One at a time, 15 crystals of space group Amm2 are calculated with SevenNet-l3i5 in SevenNet 0.13.0 until one reaches a volume per atom of 18.4 Å³, within 0.4 Å³.

The table lists the known mean atomic mass of each candidate.

| candidate | mean atomic mass (u) |
|---|---|
| Zr2In3Au3 | 140 |
| TiAl6Ru3 | 51 |
| ZrHf2GeO8 | 54 |
| Cu5AgPb2 | 105 |
| KScPb2O6 | 59 |
| BaTiS3 | 56 |
| LiTaO3 | 47 |
| Ba3ZrHfSnO9 | 63 |
| GeSnO3 | 48 |
| Cu4Au3PdSn4 | 119 |
| B4SbP3 | 32 |
| K3Ta2NbB2O12 | 39 |
| Lu2AlGaB8 | 44 |
| ReMoTeO9 | 46 |
| ScTaPb2O6 | 74 |

Among crystals of space group Amm2, earlier results link a higher mean atomic mass to a larger volume per atom in most cases. The search uses this.

The first candidate is Zr2In3Au3, with a volume per atom of 20.5 Å³. Too high, so the search moves to a lower mean atomic mass and takes Cu4Au3PdSn4 (119 u), which yields 18.4 Å³. This is the crystal the search was looking for.